Using PET-OMat-S in UPET, we search for the biaxial strain in the (10-10) plane that gives AlGaInP3 (P3m1) a density of 3.624 g/cm³, within 0.007 g/cm³. At settings other than -1, 0, +1 and +2 %, no runs could be done.

We start at 0 %, which gives 3.723 g/cm³. Up to this point the value was too high. It is known that stretching a crystal usually lowers its density, so the search moved to +2 % and obtained 3.623 g/cm³.

This meets the target within the tolerance, which ended the search. By interpolation between the runs, exactly 3.624 g/cm³ corresponds to about +1.98 %.